For Zn2TeS (R3m), the biaxial strain in the (0001) plane giving a minimum direct gap of 0.83 eV, within 0.01 eV, was sought. The runs used GLLB-SC in GPAW. The calculations used structures previously relaxed with PBEsol. Runs were available for -1.6, -0.8, 0, +0.8 and +1.6 %, and only for these.

The first run, at 0 %, gave 0.90 eV. A second run was made at +1.6 %, because the value was too high and one run did not show the direction. This run gave 0.96 eV. Taking a straight line through the previous two runs, the target lay at about -1.87 %. -1.6 % was the nearest setting available and gave 0.83 eV. This lay close enough to 0.83 eV, and the search was ended after three runs.

The table below lists each run described above, in chronological order.

```
strain (%)  minimum direct gap (eV)
0                              0.90
1.6                            0.96
-1.6                           0.83
```